## On the strain along [0001] under uniaxial stress required for a given mean nearest-neighbour distance of Si3Ge3N8 (R3)

At what strain along [0001] under uniaxial stress does the mean nearest-neighbour distance of Si3Ge3N8 (R3) reach 1.7714 Å, to within 0.0005 Å? This question is addressed here by calculations with PBEsol in VASP. The set of settings at which calculations were possible is limited to 0, +1.5, +3 and +4.5 %.

A first run is made at 0 %, giving 1.7651 Å. At this stage the result is too low. It is known that stretching a crystal usually moves its atoms apart, and the search therefore moves to +1.5 %. This setting gives 1.7683 Å. A straight line through the last two results reaches the target at about +3.0 %. The nearest available setting is +3 %, which gives 1.7715 Å. With this result inside the tolerance, the search is complete after three runs.